### Selection of point defects in crystals that contain titanium by defect formation energy

Which of 10 point defects in crystals that contain titanium has a defect formation energy of 1.22 eV, within 0.30 eV? The defect formation energy is calculated for one candidate at a time with SevenNet-l3i5 in SevenNet 0.13.0.

Earlier calculations provide the outward shift of the neighbours for every candidate, as shown below.

| candidate | crystal structure | defect | mean outward shift of neighbours (Å) |
|---|---|---|---|
| MgTiB2O6 | R-3 | Ti-on-Mg antisite, cell of 40 atoms | -0.05 |
| TiAl2 | Cmmm | Al vacancy (site 1 of 3), cell of 35 atoms | -0.02 |
| Ti3Ir | Pm-3n | Ti vacancy, cell of 31 atoms | 0.02 |
| HfTiSi4 | F222 | Si vacancy (14-fold site), cell of 35 atoms | -0.02 |
| TiCuW | P3m1 | Ti-on-W antisite, cell of 27 atoms | 0.01 |
| Na2Ti3Cl8 | R3m | Na vacancy (site 1 of 2), cell of 25 atoms | 0.01 |
| ZrHf2TiO8 | Cmmm | O vacancy (next to 2 Hf and 1 Ti), cell of 23 atoms | 0.13 |
| Hf4TiN5 | I4/mmm | N vacancy (next to 6 Hf), cell of 49 atoms | -0.02 |
| BaSrHfTiO6 | F-43m | Hf vacancy, cell of 39 atoms | 0.10 |
| Ba2HfTiO6 | Fm-3m | Ba vacancy, cell of 39 atoms | 0.06 |

Earlier results for point defects in crystals that contain titanium show that those with a larger outward shift of the neighbours mostly have a higher defect formation energy, which guides the choice of candidates. The first calculation, of the Ti-on-Mg antisite in MgTiB2O6, yields 0.68 eV. Since the value is too low, the Al vacancy in TiAl2 follows, with its larger outward shift of the neighbours of -0.02 Å. The result is 1.03 eV. This crystal is therefore the one sought, and the search ends.